We calculate the mean nearest-neighbour distance of Al2GaInSe6 (R3) with PBE in GPAW 26.7.0 at several values of the biaxial strain in the (0001) plane, and stop when it reaches 2.609 Å within 0.004 Å. At present the workflow accepts just the settings -1.2, 0, +1.2 and +2.4 %.

Our first run uses 0 % and returns 2.581 Å. The current value is too low, and stretching a crystal usually moves its atoms apart. The next run therefore uses +2.4 % and returns 2.620 Å. The last two runs define a straight line that meets the target at roughly +1.7 %. We take +1.2 %, the nearest available setting, and obtain 2.600 Å. Neither +1.2 % nor +2.4 % reaches the tolerance, although 2.609 Å lies between their results. The search therefore stops with +1.2 % as the nearest setting, giving 2.600 Å, and estimates by a straight line that the target falls at about +1.7 %.

We list the runs from this report in the table below, keeping the order in which they were made.

```
strain (%)  mean nearest-neighbour distance (Å)
0                                         2.581
2.4                                       2.620
1.2                                       2.600
```